The share of C replaced by B at which the lattice parameter a of C (R-3m) attains 2.4904 Å, within 0.0010 Å, was located by means of rev-vdW-DF2 calculations in Quantum ESPRESSO 7.5. Runs are available at 0, 2, 3.12 and 6.25 % and at no other settings.

At 3.12 %, the initial run gave a value of 2.4777 Å.

With the value too low and only one run available, the direction was uncertain, so a second calculation was carried out at 0 %. It gave 2.4652 Å.

From a linear estimate through the last two runs, the target should be reached at roughly 6.3 %. At 6.25 %, the closest accessible setting, the value was 2.4910 Å.

With this value inside the tolerance, the search was concluded.

A complete record of these runs, given in the order in which they were performed, appears in the table below.

<table>
<tr><th>share replaced (%)</th><th>a (Å)</th></tr>
<tr><td>3.12</td><td>2.4777</td></tr>
<tr><td>0</td><td>2.4652</td></tr>
<tr><td>6.25</td><td>2.4910</td></tr>
</table>